Finding a prescribed ionisation energy within films with (010) faces that contain tellurium

Using PBEsol in the unnamed code, we calculate the ionisation energy of one candidate after another from 12 films with (010) faces that contain tellurium until one comes within 0.040 eV of 5.503 eV. Earlier calculations give the mean nearest-neighbour distance for every candidate, as set out in the following table.

```
candidate           crystal structure                    film  mean nearest-neighbour distance (Å)
Ga2In2Te5S(010)                    Cm                   4.2 Å                                 2.55
GeSnSb2Te5(010)                    Cm                  12.2 Å                                 2.84
Ag2Te(010)                     P2_1/c                   6.6 Å                                 2.71
Mg2Zn3Te5(010)                    R3m                   6.6 Å                                 2.63
Pb2Bi2Te5(010)                     Cm                   6.3 Å                                 2.94
Cd4HgTe4Se(010)                  Imm2                  11.4 Å                                 2.72
GeSn4Te2S3(010)                   R3m                   4.2 Å                                 2.65
Ga10Hg5Te4Se6(010)                  –  9 Å, Te at the surface                                 2.59
Ge2BiSbTe5(010)                    Cm                  12.1 Å                                 2.80
Ag2SnTe2Se(010)                Cmc2_1                   6.7 Å                                 2.64
In4Te3O3(010)                      Cm                   8.3 Å                                 2.31
Pb5Te2Se2S(010)                   R3m                   4.4 Å                                 2.82
```

The choice is guided by earlier results for films with (010) faces that contain tellurium, in which those with a larger mean nearest-neighbour distance mostly have a lower ionisation energy. We start with Ag2Te(010). Its ionisation energy is 4.844 eV. That is too low, so the next candidate is a crystal with a smaller mean nearest-neighbour distance: In4Te3O3(010), whose mean nearest-neighbour distance is 2.31 Å. It gives 5.490 eV. The result fits the target, so this is the crystal in question. In all, two runs were made.